The share of Ba replaced by Sr is varied until the density of BaSi2 (P4_332), calculated with PET-MAD-S 1.6 in UPET, lies within 0.040 g/cm³ of 3.858 g/cm³. The choice is limited to 0, 25, 50, 75 and 100 %, since runs are possible only there.

The first run, at 100 %, gives 3.423 g/cm³.

Too low at the end of the range: the first run leaves only one side to search. Running 50 % next gives 3.841 g/cm³. This meets the target of 3.858 g/cm³ within the tolerance after two runs.